Task: find the strain along [1-100] under uniaxial stress at which the band gap of Zn2TeS (P3m1) reaches 1.038 eV, within 0.007 eV. Calculations with HSE06@PBE in GPAW answer this. All structures had been relaxed with PBEsol before these calculations. Runs are possible only at -2.25, -1.5, -0.75 and 0 %.

A first calculation at 0 % yields 1.085 eV. The first run already used a setting at the end of the range, and its value came out too high. That leaves only the settings on one side of it, so the next run uses −0.75 %. It gives 1.036 eV. This is close enough to 1.038 eV. The search is complete.